Pressure and the lattice parameter a of Sb (Pm-3m)

For Sb (Pm-3m), the question was at which pressure its lattice parameter a would equal 3.007 Å, within 0.005 Å. It was answered with PBEsol calculations run in VASP. Runs were possible only at 0, 2, 4, 6 and 8 GPa.

The starting point was 0 GPa, where the value came out as 3.063 Å. The last value was too high. The next setting, 2 GPa, was taken from the side indicated by the fact that pressure usually shortens the lattice parameters, and the run gave 3.032 Å. The straight line through the two latest points met the target at about 3.6 GPa. At 4 GPa, the nearest available setting, the result was 3.005 Å. The result matched the target of 3.007 Å within the tolerance, and no further runs were made.